Search over thickness of a film with (101) faces for a target minimum direct gap in Mg4SiGe (P4/mmm)

The aim is to find the thickness of a film with (101) faces at which the minimum direct gap of Mg4SiGe (P4/mmm) reaches 0.684 eV, within 0.010 eV. This is determined by calculations with LDA in VASP 6.6.1. The runs are restricted to the settings 3.6, 7.2, 10.9 and 14.5 Å.

At 14.5 Å, the first calculation yielded 0.371 eV. The first run was made at the extreme end of the available settings, and its result was too low. Only settings on one side therefore remain, and 7.2 Å was taken next. It gave 0.651 eV. Since the target was approached but not reached, the setting was taken further to 3.6 Å, where 0.686 eV was obtained. The required value of 0.684 eV is reproduced within the tolerance. No further settings were tried.

All runs described above are listed in the following table in the order in which they were carried out.

| thickness (Å) | minimum direct gap (eV) |
|---|---|
| 14.5 | 0.371 |
| 7.2 | 0.651 |
| 3.6 | 0.686 |